**Finding the share of N replaced by C that gives Sc2AlN3 (P2/m) a chosen lattice parameter a**

This section looks for the share of N replaced by C at which the lattice parameter a of Sc2AlN3 (P2/m) comes to 5.4011 Å (to within 0.0007 Å). The calculations use SevenNet-l3i5 in SevenNet 0.13.0. The choice of settings is limited to 0, 4.17, 8.33 and 16.67 %, and no further values can be calculated.

Starting at 4.17 %, we obtain 5.4059 Å.
This is above the target. With only one result, the direction is not yet known, so a second run at 0 % is needed. It yields 5.4009 Å.
Since this is close enough to 5.4011 Å, the search ends at this point.
An interpolation between the runs puts the point of exactly 5.4011 Å at roughly 0.17 %.